### Setting the volume per atom of TiCu (P4/nmm) by variation of pressure

Task: find the pressure at which TiCu (P4/nmm) has a volume per atom of 13.41 Å³ (tolerance 0.04 Å³). Calculations are run with PET-OMAD-S in UPET 0.3.1. Runs are possible only at the following settings: 0, 2, 4, 6 and 8 GPa.

Run 1, at 2 GPa: 13.62 Å³. Because pressure lowers the volume per atom, and the value obtained so far is too high, the search was moved to 6 GPa. This run gave 13.26 Å³. The last two runs, joined by a straight line, put the target near 4.3 GPa. At 4 GPa, the nearest available setting, 13.43 Å³ is obtained. This falls within the tolerance, so no further settings were tried.